Screening crystals that contain calcium by formation energy

The task is to find which of 12 crystals that contain calcium has a formation energy of −1.159 eV/atom, within 0.080 eV/atom. The formation energy is calculated for one candidate at a time, with SevenNet-0+D3(BJ) in SevenNet 0.13.0. Earlier calculations supply the volume per atom. The table gives it for every candidate.

<table>
<tr><th>candidate</th><th>structure</th><th>volume per atom (Å³)</th></tr>
<tr><td>K2CaH2I2</td><td>P4/mmm</td><td>31.437</td></tr>
<tr><td>ThCa2HfBr12</td><td>Pmm2</td><td>28.416</td></tr>
<tr><td>Ca12BiSb3P2O3</td><td>Fmm2</td><td>23.923</td></tr>
<tr><td>CaHf2PbO6</td><td>P4/mmm</td><td>13.857</td></tr>
<tr><td>CaMgCd2Cl8</td><td>P2/m</td><td>24.938</td></tr>
<tr><td>CaTi2PbO6</td><td>Pmm2</td><td>12.981</td></tr>
<tr><td>K2CaH2Br2</td><td>P4/mmm</td><td>27.846</td></tr>
<tr><td>CaZnCdTe3</td><td>P3m1</td><td>34.992</td></tr>
<tr><td>CaHfO2F2</td><td>R3m</td><td>12.234</td></tr>
<tr><td>Ca2HfSnO6</td><td>C2/m</td><td>12.771</td></tr>
<tr><td>Ca2HN</td><td>P-3m1</td><td>15.892</td></tr>
<tr><td>BaCaW2S8</td><td>I-4</td><td>25.536</td></tr>
</table>

Earlier results for crystals that contain calcium show a trend. Those with a larger volume per atom mostly have a higher formation energy. This guides the choice. The rule applies only to crystals that contain calcium.

A first calculation for K2CaH2Br2 gives −1.293 eV/atom. Too low. The next pick is ThCa2HfBr12, whose volume per atom is larger, at 28.416 Å³. The result is −1.945 eV/atom. For ThCa2HfBr12, the value went the wrong way. The rule of thumb failed here. The volume per atom alone does not decide. The search continues. We are below the target, which points to a larger volume per atom. The next candidate is CaZnCdTe3, with a volume per atom of 34.992 Å³, and it gives −0.657 eV/atom. A straight line through the last two results puts the target at a volume per atom of about 32.429 Å³. Of the remaining candidates, K2CaH2I2 comes nearest, at 31.437 Å³. It gives −1.142 eV/atom. This is the crystal sought. The search is complete.